We want to find, among 13 crystals of space group P6_222, one whose maximum zone-centre phonon frequency without LO shift is 492 cm⁻¹ to within 30 cm⁻¹. Each candidate is calculated in turn with PBEsol in VASP. Earlier calculations already give the mean nearest-neighbour distance of each candidate, as listed in the table below.

```
candidate  mean nearest-neighbour distance (Å)
TiO2                                    1.8083
VSi2                                    2.4716
CrC2                                    1.9782
MoPb2                                   2.9504
ZnS                                     2.3558
BeF2                                    1.5505
MgF2                                    1.8657
ZnTe                                    2.6638
CrSi2                                   2.4534
SnO2                                    1.9341
SiSe2                                   2.3052
SiO2                                    1.6169
ZnSe                                    2.4767
```

Earlier results for crystals of space group P6_222 show that those with a larger mean nearest-neighbour distance mostly have a lower maximum zone-centre phonon frequency without LO shift, and this guides which candidate to try next.

1. The first candidate is SnO2, and its maximum zone-centre phonon frequency without LO shift comes out as 880 cm⁻¹.
2. The target lies below this value. The next crystal should have a larger mean nearest-neighbour distance, and CrSi2, at 2.4534 Å, is chosen. Its result is 483 cm⁻¹.

This crystal therefore fulfils the search, which ends after two runs.